Finding the strain along [0001] under uniaxial stress that gives CaMo6S8 (R-3) its target mean nearest-neighbour distance

This search fixes the strain along [0001] under uniaxial stress for which CaMo6S8 (R-3) reaches a mean nearest-neighbour distance of 2.4108 Å, give or take 0.0010 Å. Calculations: PBEsol, GPAW. The only settings we can calculate are -1.6, -0.8, 0, +0.8 and +1.6 %.

The run at -0.8 % gives 2.4149 Å.

The current value is too high. Because stretching a crystal usually moves its atoms apart, the search continues with -1.6 % and gets 2.4084 Å. Neither -1.6 % nor -0.8 % gives a result within the tolerance of the target value, although 2.4108 Å lies between them and the two settings are neighbours. -1.6 % is closer, at 2.4084 Å. Drawing a straight line between the two results, the target falls at about -1.30 %.